Finding the biaxial strain in the (001) plane that gives SrTi2PbO6 (P4/mmm) a chosen density

The task is to find the biaxial strain in the (001) plane at which SrTi2PbO6 (P4/mmm) has a density of 6.65 g/cm³. A result within 0.01 g/cm³ counts. We use PBEsol in the unnamed plane-wave code. The answer must come from the settings we can actually run. Those are 0, +0.75, +1.5 and +2.25 %, and only those.

First try: 0 %. This gives 6.78 g/cm³. Physics tells us that stretching a crystal usually lowers its density. The value is too high, so we step to +1.5 %. The result is 6.65 g/cm³. This is close enough to the target of 6.65 g/cm³. We stop here.